Which of 11 crystals of space group P-3m1 has a minimum optical phonon frequency of 59.04 cm⁻¹, within 4.00 cm⁻¹? To answer this, the minimum optical phonon frequency is calculated for one candidate at a time with PW91 in SIESTA 5.4.2.

Earlier calculations give the volume per atom of each candidate, as listed below.

\begin{tabular}{lr}
\hline
candidate & volume per atom (Å³) \\
\hline
Mg3Sb2 & 26.92 \\
KAgBr2 & 30.53 \\
Si2Ge & 21.80 \\
La2O3 & 16.69 \\
Mg3Bi2 & 29.08 \\
Y2InN3 & 14.25 \\
Mg3P2 & 20.11 \\
Y2O3 & 13.78 \\
Mg3As2 & 21.98 \\
Mg2CdSb2 & 27.74 \\
Ca2HN & 16.42 \\
\hline
\end{tabular}

For crystals of space group P-3m1, earlier results indicate that the minimum optical phonon frequency is mostly lower where the volume per atom is larger. This trend guides the choice.

1. For the first candidate, Ca2HN, the minimum optical phonon frequency comes out as 179.32 cm⁻¹.
2. This is too high, so a crystal with a larger volume per atom comes next: KAgBr2, whose volume per atom is 30.53 Å³. It gives 56.43 cm⁻¹.

With this value inside the tolerance, the search is complete after two runs.